Goal: a lattice parameter a of 3.5854 Å for ZrO2 (P4_2/nmc), within 0.0100 Å, set by share of Zr replaced by Ti. All runs are PBE calculations in the unnamed code. Only the following settings are available for runs: 0, 25, 50, 75 and 100 %.

Run 1 is at 75 %: 3.4520 Å.

The first value was too low. A run at 25 %, made to find the direction, gives 3.5851 Å.

This is close enough to 3.5854 Å. The search is complete.